Find the share of Cs replaced by Rb for which the density of Cs2PdBiAs (Amm2) equals 5.38 g/cm³, within 0.01 g/cm³. The calculations use PBE and run in VASP. Calculations are available only at 0, 25, 50, 75 and 100 %.

We start at 75 %. The result is 5.31 g/cm³. This is too low. One run does not show which way to go. So a second run is made at 100 %. It gives 5.19 g/cm³. Fit a straight line to the last two points. The target falls at about 60 %. So the next run is at 50 %. It gives 5.37 g/cm³. That is within the tolerance, and no further run is needed.

All runs so far are collected in the following table, in order.

| share replaced (%) | density (g/cm³) |
|---|---|
| 75 | 5.31 |
| 100 | 5.19 |
| 50 | 5.37 |